At which strain along [010] under uniaxial stress does KHf2BiO6 (Pmm2) attain a minimum direct gap of 3.77 eV, within 0.01 eV? SCAN calculations in VASP address this. The accessible settings are limited to -3, -1.5, 0, +1.5 and +3 %.

We start at 0 % and obtain 3.79 eV.

The value exceeds the target. Since a single run gives no direction, we try +1.5 % next, obtaining 3.73 eV. For the target of 3.77 eV, the two neighbouring settings 0 % and +1.5 % give results on either side, both outside the tolerance. Closest among them is 0 %, with 3.79 eV. Drawing a straight line between the two results gives about +0.5 %.